### Which biaxial strain in the (0001) plane gives Li5Sb (R32) the wanted volume per atom

Search log for Li5Sb (R32): which biaxial strain in the (0001) plane gives a volume per atom of 18.35 Å³, with a tolerance of 0.04 Å³? Each point is a PET-MAD-S 1.6 calculation in UPET. Only -0.8, 0, +0.8 and +1.6 % are available as settings for the runs.

The search starts at 0 %, which gives 18.25 Å³.

Result too low at this point. It is known that stretching a crystal usually gives it more volume. Following that, +0.8 % was tried and gave 18.47 Å³. Neither 0 % nor +0.8 % comes within tolerance of the target, although the two neighbours bracket 18.35 Å³. Of the two, 0 % is closer, at 18.25 Å³. By linear interpolation the target would sit at about +0.36 %.